Finding the strain along [110] under uniaxial stress that gives LiLaIn6 (P4/mmm) the wanted volume per atom

Here the target is a volume per atom of 25.528 Å³ for LiLaIn6 (P4/mmm), within 0.020 Å³, and the quantity we vary is the strain along [110] under uniaxial stress. Calculations are done with MACE-MPA-0 in MACE. Keep in mind that calculations are available only at 0, +1, +2 and +3 %, so the answer has to be one of these settings.

Starting at +3 %, we find 25.860 Å³. So far the result is too high. Recall that stretching a crystal usually gives it more volume. Following that, we try +1 % next and obtain 25.647 Å³. Fitting a straight line to the last two results suggests -0.1 %. Rounding to the nearest available setting, we run 0 % and get 25.535 Å³. That is close enough to the target of 25.528 Å³, and the search ends after three runs.